## Biaxial strain in the (100) plane as a means to set the mean nearest-neighbour distance of LiBeAs (P4/nmm)

The aim here is to find the biaxial strain in the (100) plane that gives LiBeAs (P4/nmm) a mean nearest-neighbour distance of 2.3912 Å, within 0.0050 Å. All runs use LDA, in Quantum ESPRESSO. The calculations cover only the settings -3, -1.5, 0, +1.5 and +3 %.

Starting at -3 %, the value is 2.3333 Å. The result so far is too low. Since stretching a crystal usually moves its atoms apart, the next setting is -1.5 %. It gives 2.3625 Å. A straight line through the last two runs reaches the target at about 0.0 %. The nearest setting available is 0 %. It gives 2.3930 Å. This meets the target of 2.3912 Å within the tolerance. The search is complete.

The table below lists all runs in the order in which they were made.

| strain (%) | mean nearest-neighbour distance (Å) |
|---|---|
| -3 | 2.3333 |
| -1.5 | 2.3625 |
| 0 | 2.3930 |